The goal is a density of states near the Fermi level of 1.56 states/eV per atom, to within 0.03 states/eV per atom, among 11 films that contain titanium. Candidates are calculated one after another with PBEsol in GPAW. The candidates and their mean nearest-neighbour distances, as obtained in earlier calculations:

\begin{tabular}{lrrr}
\hline
candidate & crystal structure & film & mean nearest-neighbour distance (Å) \\
\hline
TiMn2Sn(100) & Ama2 & 6.6 Å & 2.487 \\
TiNbN2(001) & I4\_1/amd & 10.7 Å & 2.089 \\
Hf3TiN2(010) & Amm2 & 15.0 Å & 2.149 \\
TiMoSi2Ge2(100) & C2 & 6.3 Å & 2.544 \\
TiVSi4(010) & Amm2 & 3.5 Å & 2.451 \\
TiTa2VC4(010) & C2/m & 6.1 Å & 2.051 \\
TiNbGe2(010) & Cmmm & 4.7 Å & 2.607 \\
Zr3Ti2B10(11-20) & – & 8 Å, Ti at the surface & 1.975 \\
HfTi2(11-20) & P-6m2 & 9.3 Å & 2.738 \\
TiNbRu2(110) & Heusler & 8.7 Å & 2.595 \\
TiMoSi4(001) & P2/c & 5.9 Å & 2.456 \\
\hline
\end{tabular}

Earlier results for films that contain titanium show that those with a larger mean nearest-neighbour distance mostly have a higher density of states near the Fermi level. This guides the choice of candidates.

Starting with TiMn2Sn(100), the density of states near the Fermi level comes out at 1.08 states/eV per atom. Too low, so next comes a crystal with a larger mean nearest-neighbour distance: HfTi2(11-20), at 2.738 Å. It gives 1.56 states/eV per atom. That is the crystal sought. Search complete after two runs.